Among 14 crystals of space group Cm, which has a band gap of 1.463 eV, within 0.060 eV? We calculate the band gap for one candidate after another with PBE in GPAW 26.7.0. Each candidate's mean atomic mass, known in advance, is given below.

| candidate | mean atomic mass (u) |
|---|---|
| LaY5O9 | 48.5 |
| Ca4LiGaAs4 | 53.7 |
| Si3Ge2C5 | 29.0 |
| Li2P2Te3S3 | 55.5 |
| Co5NiPd | 65.7 |
| Al3In2As3P2 | 59.7 |
| K2Na3Ag3Se4 | 65.6 |
| MnCdS2 | 57.9 |
| AlIn2BN4 | 40.4 |
| SnC | 65.4 |
| TaBiSe4 | 117.6 |
| W3MoSi5Ge3 | 83.8 |
| Si3Ge5Pb2 | 86.2 |
| Li4SiGeSe6 | 50.2 |

Among crystals of space group Cm, a higher mean atomic mass mostly goes with a smaller band gap, according to earlier results. The search uses this rule. The first run concerns W3MoSi5Ge3 and gives 0.000 eV. The result falls short of the target. We therefore choose Ca4LiGaAs4, whose mean atomic mass is lower (53.7 u), and obtain 0.249 eV. This is too low, so a crystal with a lower mean atomic mass is tried next: Si3Ge2C5, whose mean atomic mass is 29.0 u. It gives 1.458 eV. This is the required crystal. The search took three runs.